On the biaxial strain in the (0001) plane required for a prescribed minimum direct gap of WMo3Se3S5 (P3m1)

At which biaxial strain in the (0001) plane does the minimum direct gap of WMo3Se3S5 (P3m1) attain 1.29 eV, within a tolerance of 0.02 eV? This question is addressed by vdW-DF-C09 calculations in SIESTA. Prior to these calculations, all structures had been relaxed using PBE+D3(BJ). In the present work, only the settings -1.6, -0.8, 0, +0.8 and +1.6 % were accessible to calculation.

At 0 %, the first result is 1.46 eV. The value lies above the target. To establish the direction of change, a second run at +1.6 % is made, giving 1.28 eV. With this result inside the tolerance, the search is complete after two runs in total. Between the runs, a value of exactly 1.29 eV is expected near +1.511 %.